Among 13 crystals of space group P-6m2 that contain nitrogen, we look for a density of 7.75 g/cm³, within 0.30 g/cm³. One candidate at a time, SevenNet-l3i5 calculations in SevenNet give the density.

We start from the mean atomic mass, already known for all candidates:

| candidate | mean atomic mass (u) |
|---|---|
| TaNb3N4 | 64.46 |
| W2MoN3 | 84.28 |
| AgHgN | 107.49 |
| Sc2CoSiN4 | 29.12 |
| Sc2ZnGeN4 | 35.49 |
| ScZr4AlN2 | 58.11 |
| CrMo3N4 | 49.48 |
| HfTiN2 | 63.59 |
| Sc2Co2N3Cl3 | 35.61 |
| Sc2CuGeN4 | 35.26 |
| TiNb2CN2 | 45.62 |
| Sc3GaN4 | 32.58 |
| TaVN2 | 64.98 |

For crystals of space group P-6m2 that contain nitrogen, earlier results link a higher mean atomic mass to a higher density in most cases, and we pick candidates accordingly.

1. We begin with CrMo3N4 and obtain a density of 8.35 g/cm³.
2. Since the value is too high, we try Sc2Co2N3Cl3, which has a lower mean atomic mass (35.61 u). It gives 3.75 g/cm³.
3. Fitting a straight line to the last two results gives about 47.67 u for the mean atomic mass. The closest candidate left is TiNb2CN2 (45.62 u), which yields 6.79 g/cm³.

After three runs, no remaining candidate has a mean atomic mass between 45.62 u and 49.48 u, which is where the results and the search rule put the wanted crystal. The closest result comes from CrMo3N4, with 8.35 g/cm³.